**The pressure at which NiCu2Ag3Sn2 (R3m) has the wanted volume per atom**

Which pressure puts the volume per atom of NiCu2Ag3Sn2 (R3m) at 16.0 Å³, within 0.1 Å³? Calculations with SevenNet-l3i5 in SevenNet 0.13.0 settle it. Runs are only available at 0, 4, 8 and 12 GPa.

First run at 12 GPa, result 15.3 Å³. Pressure lowers the volume per atom. With the current value too low, that points to 8 GPa, and the run there gives 15.7 Å³. The last two runs, joined by a straight line, put the target near 5.0 GPa. The closest available, 4 GPa, gives 16.2 Å³. 4 GPa and 8 GPa sit next to each other and their results straddle 16.0 Å³, but both fall outside the tolerance. The nearer one is 4 GPa, at 16.2 Å³. A linear estimate between them gives roughly 5.6 GPa.